This example asks at which strain along [110] under uniaxial stress the uniaxial stress of ZrCu (CsCl type) equals -0.523 GPa, to within 0.060 GPa. We answer it by calculations in VASP with PBEsol. Calculations are available only at the following settings: -1, -0.5, +0.5 and +1 %.

The first run, at +1 %, gives 0.621 GPa. The value so far is too high. Since more stretching needs more tensile stress, the next setting should lie on the side this indicates, so we try -0.5 %. It gives -0.254 GPa.

Taking the last two runs and joining them with a straight line, we expect the target at roughly -0.96 %. The closest available setting, -1 %, gives -0.505 GPa. This meets the target. At -1 % the value is -0.505 GPa, and the search took three runs.